### Finding the strain along [11-20] under uniaxial stress that gives GaInAsN (P3m1) a specified density

This problem asks for the strain along [11-20] under uniaxial stress that brings the density of GaInAsN (P3m1) to 6.007 g/cm³, within 0.004 g/cm³. Each run is a PBEsol calculation in VASP. Runs are possible at -1.2, 0, +1.2 and +2.4 %, and at no intermediate or other setting.

Starting at +2.4 %, the calculation gives 5.949 g/cm³. The current value is too low. It is known that stretching a crystal usually lowers its density, so the search continues with 0 %, which yields 6.005 g/cm³. This is within the tolerance, and the search ends here.